This section seeks, among 12 crystals that contain lead, one whose band gap is 2.003 eV within 0.090 eV. Each candidate is calculated in turn with PBEsol in VASP. Earlier calculations give the formation energy of each candidate, as listed below.

```
candidate	structure	formation energy (eV/atom)
ZrTiSnPbO6	R3m	-2.471
LaFe2Pb2	I4/mmm	0.122
LuPb2AsO6	P4/mmm	-1.645
Hf2SiPbO8	I-4m2	-2.628
HfSnPbC	P3m1	0.673
Nb6GePb	P-6m2	0.010
Sr2ZrTi2SnPb2O12	I4mm	-2.638
Ca2HfPbO6	I4/m	-2.591
Si3Ge3PbC	P3m1	0.329
Sr4SnPbO8	C2/m	-2.306
BaZr2PbO6	Pmm2	-2.978
ZrHfSnPbO6	Imm2	-2.585
```

For crystals that contain lead, earlier results indicate that a higher formation energy usually comes with a smaller band gap. The search uses this as a guide. First, HfSnPbC is calculated, giving a band gap of 0.000 eV. To bring the value up, the next candidate is LuPb2AsO6, whose formation energy is lower at -1.645 eV/atom. The result is 0.000 eV. Since the value is too low, a crystal with a lower formation energy is chosen next. This is BaZr2PbO6, with -2.978 eV/atom, and it gives 3.310 eV. The last two results, joined by a straight line, point to a formation energy of about -2.452 eV/atom. With -2.471 eV/atom, ZrTiSnPbO6 comes closest of the remaining candidates. Its result is 2.012 eV. This crystal is therefore the one that was sought.